Dependence of the volume per atom of TiSi2GeN4O2 (P1) on strain along [010] under uniaxial stress

At which strain along [010] under uniaxial stress does the volume per atom of TiSi2GeN4O2 (P1) come to 13.458 Å³, within 0.009 Å³? We answer this with PET-OMAD-S calculations in UPET. Calculations are available only at -1, 0, +1 and +2 %.

The calculation at 0 %, the starting point, gives 13.476 Å³. The value so far is too high. Since stretching a crystal usually gives it more volume, the next run used -1 %, which gave 13.429 Å³. The search ends unsuccessfully: -1 % and 0 % are neighbours whose results enclose 13.458 Å³, yet both miss the tolerance. Interpolating linearly gives about -0.4 %. Of the two, 0 % is closer, at 13.476 Å³.